Finding a crystal with a target minimum optical phonon frequency among crystals that contain arsenic

I ask which of 12 crystals that contain arsenic has a minimum optical phonon frequency of 53.6 cm⁻¹, within 3.0 cm⁻¹, and calculate the minimum optical phonon frequency one candidate at a time with PBE in GPAW. From earlier calculations, I have the following values of volume per atom for the candidates.

| candidate | volume per atom (Å³) |
|---|---|
| In3As2N (I-4m2) | 24.224 |
| BaCa2AsP (P4mm) | 36.720 |
| Al4As3P (Pmm2) | 22.885 |
| BaLiAs (P-6m2) | 27.610 |
| K2Ca2AsP (P4mm) | 32.855 |
| CeAg2As2 (P-3m1) | 22.395 |
| AlAsO3 (R3m) | 11.678 |
| Ni2SbAs (P-6m2) | 16.074 |
| Al2GaAsP2 (I-4m2) | 21.910 |
| AlInBiAs (R3m) | 31.198 |
| CdSiAs2 (I-42d) | 24.726 |
| AlInSbAs (R3m) | 29.639 |

Among crystals that contain arsenic, a larger volume per atom has mostly gone with a lower minimum optical phonon frequency in earlier results, and I rely on this to choose among the candidates.

For the first candidate, BaLiAs, the calculation gives 74.6 cm⁻¹. The result exceeds the target. I therefore choose AlInBiAs, whose volume per atom is larger at 31.198 Å³, and obtain 37.9 cm⁻¹. A straight line through the last two results puts the target at a volume per atom of about 29.663 Å³. Of the remaining candidates, AlInSbAs (29.639 Å³) comes closest and gives 46.4 cm⁻¹. I stopped the search once no untried candidate remained with volume per atom between 27.610 Å³ and 29.639 Å³, the range implied by my results and by the search rule. In total I made three runs. The closest I came was AlInSbAs's 46.4 cm⁻¹.